I look for the biaxial strain in the (010) plane that gives Nb2WMoSe8 (Pmm2) a density of 7.044 g/cm³, within 0.010 g/cm³. Method: r2SCAN+D3(BJ), run in VASP. My choice is limited to -1, -0.5, 0, +0.5 and +1 %.

I start at 0 %. It gives 7.160 g/cm³.
The value so far is too high. Since stretching a crystal usually lowers its density, I moved to +0.5 %, which gave 7.104 g/cm³.
A linear estimate gives about +1.04 %. I take +1 %, the nearest setting, and get 7.045 g/cm³.
That is within the tolerance, so I stop here.

The runs described above, in the order they were made:

```json
[
  {"strain (%)": 0, "density (g/cm³)": 7.160},
  {"strain (%)": 0.5, "density (g/cm³)": 7.104},
  {"strain (%)": 1, "density (g/cm³)": 7.045}
]
```